Among 13 crystals that contain tin, a crystal with a maximum zone-centre phonon frequency without LO shift of 219.5 cm⁻¹, within 20.0 cm⁻¹, is sought. The candidates are calculated individually with MACE-MPA-0+D3(BJ) in MACE 0.3.16.

Earlier calculations provide the mean nearest-neighbour distance for every candidate, as given in the following table.

\begin{tabular}{lrr}
\hline
candidate & structure & mean nearest-neighbour distance (Å) \\
\hline
Pd3Sn & Cu3Au type & 2.831 \\
Sn3Se5S & Cm & 2.671 \\
ZnSnO2 & P3m1 & 2.089 \\
MgSnS2 & I4mm & 2.534 \\
GeSnS4 & P-42\_1m & 2.379 \\
Ti2Sn3S10 & C2/m & 2.487 \\
Si7SnC8 & P3m1 & 1.900 \\
ZnCdSnO4 & Pmma & 2.045 \\
Sn3N4 & P6\_3/m & 2.036 \\
MgAl2SnO6 & R32 & 1.916 \\
ZnSnAsP & I2\_12\_12\_1 & 2.437 \\
GeSn3O8 & Cmmm & 1.982 \\
Mg2SnSe3 & Immm & 2.730 \\
\hline
\end{tabular}

Earlier results for crystals that contain tin show that those with a larger mean nearest-neighbour distance mostly have a lower maximum zone-centre phonon frequency without LO shift. This relation guides the choice of the next candidate.

MgSnS2 is calculated first. Its maximum zone-centre phonon frequency without LO shift is 319.7 cm⁻¹. Since the value exceeds the target, the next candidate has a larger mean nearest-neighbour distance. This is Sn3Se5S (2.671 Å), which yields 275.4 cm⁻¹. The last value being too high, Mg2SnSe3 follows, with a larger mean nearest-neighbour distance of 2.730 Å. It returns 236.0 cm⁻¹. With this result inside the tolerance, the crystal is identified and the search stops.